Out of 10 crystals of space group I-42d that contain oxygen, which one has a mean nearest-neighbour distance of 1.95 Å within 0.02 Å? Candidates are calculated one at a time with r2SCAN in VASP to answer this. Each candidate comes with a known mean atomic mass, listed here.

| candidate | mean atomic mass (u) |
|---|---|
| Zn2GeO4 | 38.20 |
| BaGeH2O4 | 34.50 |
| GaAgO2 | 52.40 |
| SnO2 | 50.24 |
| Mg2TiO4 | 22.92 |
| Cd2GeO4 | 51.64 |
| Mg2SiO4 | 20.10 |
| ZnBeO2 | 26.60 |
| CaGeH2O4 | 22.34 |
| SrGeH2O4 | 28.28 |

Since earlier results for crystals of space group I-42d that contain oxygen show that a higher mean atomic mass mostly comes with a larger mean nearest-neighbour distance, that relation is used to decide which candidate to try. CaGeH2O4 was calculated first and gives a mean nearest-neighbour distance of 1.43 Å. Being too low, this calls for a candidate with a mean atomic mass that is higher. GaAgO2, at 52.40 u, gives 1.98 Å. A linear estimate from the last two results points to a mean atomic mass of roughly 50.76 u. The nearest remaining crystal is SnO2 (50.24 u), and its result is 1.95 Å. That matches the target of 1.95 Å, and the search ends after three runs.